r2SCAN calculations in Quantum ESPRESSO are used to find at which pressure the minimum direct gap of CO2 (rutile) equals 7.598 eV, within 0.010 eV. All calculations start from structures relaxed with HSE06+D3. Calculations can be carried out only at the following settings: 0, 0.5, 1, 1.5 and 2 GPa.

The first run, at 0 GPa, gives 7.529 eV. Because the opening run used the extreme setting and fell short of the target, the remaining options all lie on one side of it. Next in line is 1 GPa, with a result of 7.652 eV. The last two runs, joined by a straight line, put the target near 0.56 GPa. 0.5 GPa is the closest available setting and gives 7.595 eV. This meets the target of 7.598 eV within the tolerance, and no further runs are needed after three runs.

Below, each run described above appears in the sequence in which it was performed.

| pressure (GPa) | minimum direct gap (eV) |
|---|---|
| 0 | 7.529 |
| 1 | 7.652 |
| 0.5 | 7.595 |